I searched for the biaxial strain in the (001) plane that gives Al2GaIn3N6 (Cm) an in-plane stress of -5.56 GPa, accepting a deviation of 0.70 GPa. All runs used PBEsol with VASP 6.6.1. Runs are possible at -2.4, -1.2, +1.2 and +2.4 % and at no other settings.

At +2.4 %, the calculation gives 6.02 GPa. Because more stretching needs more tensile stress, and the current value is too high, the appropriate next step is +1.2 %. The run there gives 3.13 GPa.

Drawing a straight line through the two most recent points puts the target near -2.4 %, so the next run is at -2.4 %, the closest setting available, and it yields -6.96 GPa. The next setting, -1.2 %, lies between -2.4 % and +1.2 %, whose results bracket the target. It gave -3.34 GPa. The target of -5.56 GPa falls between the results obtained at the neighbouring settings -2.4 % and -1.2 %. Neither is within the tolerance, so no setting is found. The closest result is the one for -2.4 %, namely -6.96 GPa. A linear estimate between the two points gives about -1.9 %.

The full set of runs, in the order in which they were carried out, is given below.

```
strain (%)  in-plane stress (GPa)
2.4                          6.02
1.2                          3.13
-2.4                        -6.96
-1.2                        -3.34
```